### Volume per atom of ZrTiO4 (P2_12_12) as a function of pressure

The question considered here is at which pressure the volume per atom of ZrTiO4 (P2_12_12) reaches 11.30 Å³, to within 0.02 Å³. It is answered by calculations with PBEsol in the unnamed plane-wave code. Calculations can be performed only at the following settings: -2, -1, 0, 0.7, 3 and 10 GPa.

At 0 GPa, the starting point, the result is 11.25 Å³. At this stage the result is too low. It is known that pressure lowers the volume per atom, and the search therefore moves to -1 GPa, where the value is 11.30 Å³. The result is thus close enough to the target, and the search is complete after two runs.